The question is which strain along [001] under uniaxial stress brings the mean nearest-neighbour distance of TaNbW2O8 (Pm) to 1.982 Å, within 0.001 Å. Each run uses PBEsol in the unnamed plane-wave code. Only the settings 0, +1, +2 and +3 % are available for runs.

The first run, at +1 %, gives 1.985 Å.
It is known that stretching a crystal usually moves its atoms apart. With the current value too high, the next setting is 0 %, giving 1.983 Å.
That is close enough to 1.982 Å, within tolerance, so no further run is made.